The task is to find which of 12 crystals of space group Pm has a maximum zone-centre phonon frequency without LO shift of 820.98 cm⁻¹, within 30.00 cm⁻¹. The maximum zone-centre phonon frequency without LO shift is calculated with PET-MAD-S 1.6 in UPET 0.3.1, one candidate at a time. Previous calculations provide the mean nearest-neighbour distance for all candidates. They are shown in the table that follows.

| candidate | mean nearest-neighbour distance (Å) |
|---|---|
| Pt8Si5Ge3 | 2.44 |
| Cu2Ag3AuSn2 | 2.78 |
| Hf2TaCN2 | 2.22 |
| Ta3VSe10 | 2.45 |
| CuAg2Sn | 2.80 |
| Ta3VS10 | 2.28 |
| Ge3Sn3N8 | 1.89 |
| Ta3VO10 | 1.87 |
| Ga3InSb4 | 2.68 |
| InB3Sb4 | 2.34 |
| ScAl4Ga3N8 | 1.91 |
| Cu5AgSn2 | 2.65 |

For crystals of space group Pm, previous results indicate that the mean nearest-neighbour distance and the maximum zone-centre phonon frequency without LO shift tend to move in opposite directions, those with a larger mean nearest-neighbour distance mostly having a lower maximum zone-centre phonon frequency without LO shift. We use this to pick candidates.

1. First we calculate Ta3VS10, which gives 461.53 cm⁻¹.
2. To bring the value up, we move to a smaller mean nearest-neighbour distance and take Ge3Sn3N8, at 1.89 Å. The calculation gives 869.06 cm⁻¹.
3. A linear estimate from the last two results places the target near a mean nearest-neighbour distance of 1.94 Å. The closest candidate left is ScAl4Ga3N8, with 1.91 Å. It yields 789.27 cm⁻¹.

At this point the search ends without a match. The results so far, together with the rule that guided the search, indicate that the crystal we want should have a mean nearest-neighbour distance between 1.89 Å and 1.91 Å. None of the untried candidates falls in that range. The closest result came from ScAl4Ga3N8, at 789.27 cm⁻¹.